We screen 14 crystals of three elements for a volume per atom of 12.89 Å³, with a tolerance of 0.80 Å³. Each calculation uses r2SCAN in VASP 6.6.1 and treats a single candidate. For guidance, the known mean atomic mass of each candidate appears below.

| candidate | structure | mean atomic mass (u) |
|---|---|---|
| ZnCd2Te3 | Pm | 112.2 |
| NbCuS3 | C2/m | 50.5 |
| Nb2SiC | Pmmn | 56.5 |
| Ru4Si3Sn | R3 | 75.9 |
| RbBiO2 | R-3m | 81.6 |
| K2Sb4S7 | C2/c | 60.7 |
| K2CuSb | Cmcm | 65.9 |
| Ag3Pd3Sn2 | Pmm2 | 110.0 |
| Co3RuSi8 | R-3m | 41.9 |
| Ga4Sb3As | P-43m | 89.9 |
| Cs3CuGe4 | Pmmn | 94.1 |
| LiCrO2 | C2/m | 22.7 |
| ScNiP | half-Heusler | 44.9 |
| GePbC2 | P3m1 | 76.0 |

Previous results on crystals of three elements indicate that the volume per atom is mostly larger where the mean atomic mass is higher. The search relies on this trend.

Our first candidate, Cs3CuGe4, yields 35.58 Å³. The value lies above the target, so we move to a lower mean atomic mass. LiCrO2 has 22.7 u and gives 8.71 Å³. A straight line through the last two results puts the target at a mean atomic mass of about 33.8 u. Among the remaining candidates, Co3RuSi8 comes nearest, at 41.9 u. It gives 13.07 Å³. This lies within the tolerance, so this crystal is the one looked for.